The pressure giving CaS (rock salt) a density of 2.81 g/cm³ (within 0.01 g/cm³) is sought. Each run uses PBEsol+D3 in SIESTA 5.4.2. Runs are available only at 0, 1, 2 and 3 GPa.

Initial setting 0 GPa, result 2.72 g/cm³. Because pressure raises the density, a value that is too low calls for a step toward 1 GPa. Run at 1 GPa: 2.77 g/cm³.

A line through the last two results gives about 1.8 GPa. Nearest setting is 2 GPa, result 2.81 g/cm³. This is within the tolerance around the target of 2.81 g/cm³, so the search ends here after three runs.